### Searching crystals of three elements for a target Young's modulus

This part of the data set looks for a crystal among 9 crystals of three elements whose Young's modulus is 224.3 GPa, to within 10.0 GPa. Candidates are calculated one after the other with MACE-MPA-0 in MACE. For each candidate, the volume per atom is already available from earlier calculations and is collected in the table that follows.

| candidate | volume per atom (Å³) |
|---|---|
| ZrTi2N3 (C2/m) | 10.580 |
| In5Cu6Ag (P3m1) | 18.459 |
| TiMnGa2 (Pmmm) | 14.767 |
| TiVAs (P4/nmm) | 15.408 |
| Ta3Nb5N8 (P3m1) | 10.907 |
| LiAg7O4 (R-3m) | 18.029 |
| MoSiC2 (R3m) | 11.676 |
| SmAuSi (P4/nmm) | 21.885 |
| VMnC2 (P-6m2) | 8.666 |

Earlier results for crystals of three elements show that those with a larger volume per atom mostly have a lower Young's modulus, and this guided the choice of candidates.

Calculating TiMnGa2 first yields a Young's modulus of 147.5 GPa. That result is too low, so the next candidate is a crystal with a smaller volume per atom: Ta3Nb5N8, whose volume per atom is 10.907 Å³. It gives 455.3 GPa. Being above the target, this calls for a larger volume per atom. The next candidate is therefore MoSiC2, whose volume per atom of 11.676 Å³ leads to 214.2 GPa. The search therefore closed without finding a suitable crystal. Both the rule that guided it and the values obtained so far suggest a volume per atom between 10.907 Å³ and 11.676 Å³, yet none of the candidates still untried lies within those bounds. The value for MoSiC2, 214.2 GPa, was the closest one reached.